A crystal with a chosen band gap among crystals of space group P3m1 that contain tellurium

We looked for a crystal among 10 crystals of space group P3m1 that contain tellurium whose band gap is 1.678 eV, within 0.070 eV, calculating one candidate at a time using MS2 in VASP 6.6.1. The crystal structures were relaxed beforehand with PBEsol, a different method from the one used for the values here. The table below gives the mean atomic mass of each candidate, which is known beforehand.

| candidate | mean atomic mass (u) |
|---|---|
| MgZn2CdTe4 | 97.2 |
| Zn3HgTe3S | 101.4 |
| CdHgTeS | 118.2 |
| CdHgTeSe | 129.9 |
| ZnCdTe2 | 108.2 |
| Hg6TeSeS4 | 128.2 |
| MgHgTeSe | 107.9 |
| MgZnTe2 | 86.2 |
| MnHgTeSe | 115.5 |
| Mg6TeSeS4 | 40.1 |

Earlier data on crystals of space group P3m1 that contain tellurium point the way here. Those with a higher mean atomic mass mostly show a smaller band gap.

The first candidate is Zn3HgTe3S, whose band gap comes out at 0.000 eV.

Since the value is too low, the next candidate should have a lower mean atomic mass. That is Mg6TeSeS4, at 40.1 u, and it yields 1.836 eV.

Since the value is too high, the next candidate should have a higher mean atomic mass. That is MgZnTe2, at 86.2 u, and it yields 1.661 eV.

That matches the target of 1.678 eV, and the search ends with this crystal.